Calculations with HSE06@PBE in GPAW determine at which strain along [001] under uniaxial stress the minimum direct gap of Mg2SiO4 (spinel) reaches 6.96 eV within 0.01 eV. The calculations use structures previously relaxed with PBEsol. The accessible settings are limited to 0, +0.8, +1.6 and +2.4 %.

The first run, at +0.8 %, gives 6.89 eV. This falls short of the target, and a single point does not show which way to move. A run at +2.4 % gives 6.76 eV. A linear estimate from the last two runs puts the target at about -0.06 %. The nearest setting available is 0 %, which gives 6.96 eV. This meets the target within tolerance, which ends the search.